## Controlling the density of KTcO4 (I4_1/a) by biaxial strain in the (001) plane

The question is at which biaxial strain in the (001) plane the density of KTcO4 (I4_1/a) reaches 3.38 g/cm³, within 0.01 g/cm³. Calculations with PBEsol in VASP answer it. Calculations are available only at -1.6, -0.8, 0, +0.8 and +1.6 %, so the answer must be chosen from these settings.

The search begins at 0 % with a value of 3.32 g/cm³. It is known that stretching a crystal usually lowers its density. The present value is too low, so the search moves to −0.8 % and obtains 3.35 g/cm³. A straight line through the last two runs reaches the target near −1.60 %. The nearest available setting, −1.6 %, gives 3.38 g/cm³. This meets the target of 3.38 g/cm³ within the tolerance, and no further runs are needed.